**Searching crystals of four elements for a target density**

Among 12 crystals of four elements, the aim is to find a crystal with a density of 8.0 g/cm³, within 0.2 g/cm³. The calculations use r2SCAN+D3(BJ) in VASP 6.6.1 and treat one candidate at a time.

The table below gives the known mean atomic mass of each candidate.

| candidate | structure | mean atomic mass (u) |
|---|---|---|
| ZnAl2GeO6 | P-6m2 | 28.80 |
| Li2MgCuF6 | P4/mmm | 21.57 |
| Sb4Te2SeS3 | Pm | 91.74 |
| Hf2TiSe5S | P3m1 | 92.42 |
| Zr3Te2Se2S2 | C2 | 83.44 |
| Ta2WSe4S2 | P3m1 | 102.86 |
| K2SrH2Br2 | P4/mmm | 46.81 |
| TaW3Te5Se3 | Pm | 133.95 |
| AlGa2BN4 | Pmm2 | 29.16 |
| TaBiP2Cl2 | P-6m2 | 87.13 |
| Hg3Bi2S2Cl8 | C2/m | 91.16 |
| W3MoTe2Se6 | Pmm2 | 114.71 |

For crystals of four elements, earlier results indicate that the mean atomic mass and the density tend to rise together: a higher mean atomic mass mostly means a higher density. The choice of candidates follows this.

The search starts with Hf2TiSe5S, which gives a density of 6.5 g/cm³. This is below the target, and W3MoTe2Se6 is chosen next for its higher mean atomic mass of 114.71 u. It yields 8.7 g/cm³. The last two results, joined by a straight line, point to a mean atomic mass of about 107.62 u. Running Ta2WSe4S2 (102.86 u), the nearest remaining, gives 8.0 g/cm³. The search ends here, as this crystal is the one that was looked for.